Calculations with PBEsol in GPAW 26.7.0 are used to find, among 10 crystals that contain barium, one whose effective hole mass equals 0.43 mₑ within 0.08 mₑ. One candidate is calculated at a time. For reference, the band gaps of the candidates, taken from earlier calculations, are as follows.

| candidate | band gap (eV) |
|---|---|
| Ba4SiGe3O12 (P1) | 3.71 |
| Ba2AlGaSi2H2 (Cm) | 0.47 |
| BaSr3Sn4O8 (P1) | 1.56 |
| Ba3Si2 (P4_32_12) | 0.37 |
| BaHg2Si2Se7 (Pc) | 1.03 |
| BaZrAl2O6 (R32) | 3.05 |
| Ba2SrTi3O9 (P4mm) | 1.83 |
| BaSrTa2N2O4 (I-42m) | 0.40 |
| Ba4As2O (I4/mmm) | 0.56 |
| BaSrTe4O12 (Amm2) | 1.95 |

Earlier results for crystals that contain barium show that those with a larger band gap mostly have a larger effective hole mass. This guides the choice of the next candidate. The first calculation, for BaSr3Sn4O8, yields 0.81 mₑ. The value is above the target. Next comes a crystal with a smaller band gap: BaHg2Si2Se7, at 1.03 eV. Its result is 0.78 mₑ. To bring the result down, a crystal with a smaller band gap is chosen, namely Ba4As2O at 0.56 eV, and it yields 0.25 mₑ. The search closes here without a result. According to the results collected and the rule used to guide the search, a crystal meeting the aim would have a band gap from 0.56 eV to 1.03 eV, and no untried candidate lies in this range. The closest approach, 0.25 mₑ, belongs to Ba4As2O.